**Looking for the right effective hole mass among crystals that contain cerium**

Which of 11 crystals that contain cerium has an effective hole mass of 2.01 mₑ, within 0.06 mₑ? To find out, we calculate the effective hole mass with PBEsol in VASP, one candidate at a time.

The table below collects the minimum direct gap of each candidate, taken from earlier calculations.

```
candidate,minimum direct gap (eV)
Ce2HfO6 (P-3m1),1.734
SrCe2PbO6 (R3),1.946
CeSeO (half-Heusler),1.071
CeHfO4 (C2/c),1.945
CeSnO4 (C2/c),1.897
Ce2ZrO6 (P-3m1),1.879
Li8CeO6 (R-3),2.582
CeSO (half-Heusler),1.254
CeTeO (half-Heusler),0.814
BaCeO3 (Pnma),2.225
SrCeO3 (P3m1),2.033
```

For crystals that contain cerium, earlier results show that minimum direct gap and effective hole mass tend to rise together: a larger minimum direct gap mostly means a larger effective hole mass. We use this to pick the next candidate.

The first candidate is Ce2HfO6, with an effective hole mass of 1.79 mₑ.

That is too low, so the next pick has a larger minimum direct gap: CeSnO4, at 1.897 eV. It gives 2.00 mₑ.

That settles it: this crystal is the one we were after.